Finding the strain along [100] under uniaxial stress that gives PdRuSiGe (P2_1) the transverse strain we want

At which strain along [100] under uniaxial stress does PdRuSiGe (P2_1) reach a transverse strain of 0.6 %, within 0.1 %? I worked this out with PBEsol calculations in CP2K. Only -1.5, -0.75, +0.75 and +1.5 % are available as settings for these runs.

First I tried +1.5 % and got -0.6 %. With the current value too low, and given that a crystal that is stretched in one direction usually shrinks across it, the sensible next step was +0.75 %. It produced -0.3 %. The last two runs, joined by a straight line, point to roughly -1.50 %. I used -1.5 %, the closest available, and it gave 0.6 %. Since that falls inside the tolerance, no further runs were needed. In total it took three runs.